The task is to find the number of layers at which BN (P-6m2) has a band gap of 4.488 eV, to within 0.010 eV. The answer is sought through revPBE calculations in GPAW 26.7.0. Before these calculations, the structures were relaxed with rVV10. The settings open to calculation are restricted to 1, 2, 3 and 4 layers.

The first calculation, at 1 layer, yields 4.630 eV.
At the extreme setting used first, the value was too high. This leaves only the settings on one side to be tried. The run at 2 layers gives 4.537 eV.
The previous step moved towards the target without reaching it. Continuing to 3 layers yields 4.486 eV.
The setting 3 layers gives 4.486 eV, which meets the target. In all, three runs were needed.